# Searching crystals that contain indium for a crystal of given transverse speed of sound

Goal: find, among 12 crystals that contain indium, one with a transverse speed of sound of 1.70 km/s (±0.10 km/s). Each candidate is calculated in turn with PET-OMAD-S in UPET 0.3.1. The volume per atom of every candidate is already known from previous calculations:

\begin{tabular}{lr}
\hline
candidate & volume per atom (Å³) \\
\hline
Sc6AlInN8 (P-42m) & 13.82 \\
GaInHgTe4 (I-4) & 32.43 \\
GaInN2 (P4/nmm) & 11.15 \\
LuInPd2 (Heusler) & 18.14 \\
In2S3 (R-3c) & 21.98 \\
GaIn4As5 (I-4m2) & 27.13 \\
Ga2InBi2As (Cm) & 30.24 \\
Sc8AlInN10 (R-3m) & 11.00 \\
In2AsP (Imm2) & 21.48 \\
Al3InN4 (Pm) & 11.62 \\
GaInS3 (P6\_3/mmc) & 20.94 \\
InCuSn (P4mm) & 20.39 \\
\hline
\end{tabular}

Among crystals that contain indium, those with a larger volume per atom have mostly had a lower transverse speed of sound in earlier results. That guides which candidate to try.

First up: In2AsP, giving 2.19 km/s. Too high. A larger volume per atom should help, so In2S3 (21.98 Å³) comes next and yields 2.22 km/s. The result of In2S3 moved away from the target, so the volume per atom is only part of the picture. Since the value is too high, the next candidate is GaIn4As5, whose volume per atom is larger (27.13 Å³). Result: 2.15 km/s. Above the target. A larger volume per atom is tried with Ga2InBi2As (30.24 Å³), which gives 1.66 km/s. That is the one, so no further candidates need to be checked.